**Mean nearest-neighbour distance of BP (zinc blende) as a function of strain along [001] under uniaxial stress**

PBE+D3(BJ) calculations in CP2K 2026.2 locate the strain along [001] under uniaxial stress that gives BP (zinc blende) a mean nearest-neighbour distance of 1.950 Å, within 0.001 Å. The setup permits calculations at 0, +0.8, +1.6 and +2.4 % and at no other settings.

Starting at +1.6 %, the result is 1.953 Å. The current result is too high, and stretching a crystal usually moves its atoms apart. The search therefore tries +0.8 % next and obtains 1.950 Å. The result lies within the tolerance, which ends the search after two runs.